**Finding the biaxial strain in the (100) plane that gives ZrHf6TaN8 (Fmm2) a target volume per atom**

The task is to find the biaxial strain in the (100) plane at which ZrHf6TaN8 (Fmm2) has a volume per atom of 11.8 Å³, within 0.1 Å³. Calculations with PBEsol in VASP provide the answer. You can run the calculation only at 0, +1, +2 and +3 %.

The search begins at +1 %, which gives 11.4 Å³.

So far the result is too low. We know that stretching a crystal usually gives it more volume. This tells us which side to search, and the next run uses +3 %, which gives 11.8 Å³. This lies within the tolerance, so the search stops.